# Which pressure gives Mn3FeGe4 (R3) the mean nearest-neighbour distance I wanted

I wanted to find the pressure at which Mn3FeGe4 (R3) has a mean nearest-neighbour distance of 2.396 Å, give or take 0.002 Å, and used PBE in VASP to get there. For this I'm restricted to runs at 0, 2, 4 and 6 GPa.

I started at 6 GPa and got 2.385 Å. The current value is too low. I went to 2 GPa because pressure usually brings the atoms closer together, and that run returned 2.399 Å. The target falls between 2 GPa and 6 GPa. At 4 GPa, between them, I get 2.391 Å. Neither 2 GPa nor 4 GPa is within the tolerance, although 2.396 Å lies between their results and there is no setting in between. 2 GPa is the closest, giving 2.399 Å. Linear interpolation gives about 2.8 GPa for the target.